**Exercise: tuning the lattice parameter a of ZnHgS2 (P3m1) through the pressure**

The task is to find the pressure that brings the lattice parameter a of ZnHgS2 (P3m1) to 3.984 Å, within 0.002 Å. Each run is a calculation with Stillinger-Weber in LAMMPS 22 Jul 2025. The calculations are limited to the settings 0, 1, 2 and 3 GPa.

We begin at 0 GPa. The result is 4.000 Å. We have a value that is too high. It is known that pressure usually shortens the lattice parameters. That points the search toward 1 GPa. With 1 GPa we obtain 3.985 Å. This lies within the tolerance, so we are done.